Runs with PET-OMat-S in UPET are used to find the biaxial strain in the (001) plane at which Co2Ni3Si10 (Immm) has a mean nearest-neighbour distance of 2.3212 Å, to within 0.0010 Å. Calculations are available only at the following settings: -2, -1, 0, +1 and +2 %.

A first calculation at 0 % gives 2.3110 Å. Because stretching a crystal usually moves its atoms apart, a value that is too low points the search towards +1 %, where the result is 2.3161 Å.

On a straight line through the two latest runs, the target falls at about +2.0 %. At +2 %, the nearest setting, the value is 2.3212 Å. As this falls within the tolerance, the search is complete.

The table below lists every run described above, in the order in which it was carried out.

```json
[
  {"strain (%)": 0, "mean nearest-neighbour distance (Å)": 2.3110},
  {"strain (%)": 1, "mean nearest-neighbour distance (Å)": 2.3161},
  {"strain (%)": 2, "mean nearest-neighbour distance (Å)": 2.3212}
]
```